Out of 9 sheets that contain cadmium, we want the one with an ionisation energy of 6.92 eV within 0.04 eV. The ionisation energy comes from PBE+D3(BJ) calculations in Quantum ESPRESSO 7.5, done candidate by candidate. From earlier calculations we already know the mean nearest-neighbour distance of every candidate. Here they are:

```
candidate                     form  mean nearest-neighbour distance (Å)
CdHgBr4                   2 layers                                2.810
CdCl2      turned 180°, Cl over Cl                                2.654
CdHgCl4               single layer                                2.666
CdBr2                 single layer                                2.804
In2Cd2O5                  2 layers                                2.243
ZnCd3Cl8              single layer                                2.576
CaCdCl4               single layer                                2.679
CdF2         turned 180°, F over F                                2.277
ZnCdBr4                   2 layers                                2.670
```

For sheets that contain cadmium, earlier results show an ionisation energy that is mostly lower where the mean nearest-neighbour distance is larger. We let this guide which candidate to try. For CaCdCl4, the first candidate, the ionisation energy is 8.06 eV. To bring the value down we choose a larger mean nearest-neighbour distance: CdHgBr4 has 2.810 Å and gives 6.94 eV. The result lies within the tolerance, so this crystal is the one we wanted.